### Search for the strain along [001] under uniaxial stress that gives In2Ge2O7 (C2/m) a target volume per atom

The question is at which strain along [001] under uniaxial stress the volume per atom of In2Ge2O7 (C2/m) reaches 13.29 Å³, within 0.01 Å³. Calculations with MACE-MPA-0+D3(BJ) in MACE answer it. The set of accessible settings is limited to -2.4, -1.2, 0, +1.2 and +2.4 %.

The first run is made at 0 %. It gives 13.25 Å³. The current value is too low. It is known that stretching a crystal usually gives it more volume. The next setting is chosen on that basis. The run uses +1.2 %. It gives 13.30 Å³. The condition is fulfilled. No further runs are needed.